The task is to find which of 12 crystals of space group P4/mmm that contain ruthenium has an electron–phonon coupling constant of 0.274, within 0.010. The electron–phonon coupling constant is calculated for one candidate at a time with r2SCAN in the unnamed code.

The candidates and their Drude plasma energy, known from earlier calculations, are as follows.

| candidate | Drude plasma energy (eV) |
|---|---|
| Al2CuRu | 5.8 |
| Al3Co2Ru | 4.5 |
| Al2Ru | 6.5 |
| Ti2RuMo | 6.6 |
| Al3Ni2Ru | 5.3 |
| Ta2RuW | 4.1 |
| Al2CoRu | 5.5 |
| IrRu | 10.1 |
| Al3NiRu2 | 5.5 |
| Al3Cu2Ru | 5.6 |
| NiRu | 7.6 |
| TiAlRu2 | 5.1 |

For crystals of space group P4/mmm that contain ruthenium, earlier results indicate that the electron–phonon coupling constant is mostly larger where the Drude plasma energy is higher. This trend is used to select the next candidate.

For the first candidate, Ta2RuW, the electron–phonon coupling constant comes out as 0.196.

This is below the target, so a crystal with a higher Drude plasma energy is taken next: TiAlRu2, with a Drude plasma energy of 5.1 eV. It gives 0.280.

The value is within the tolerance of the target, so this is the crystal that was looked for, and two runs were needed.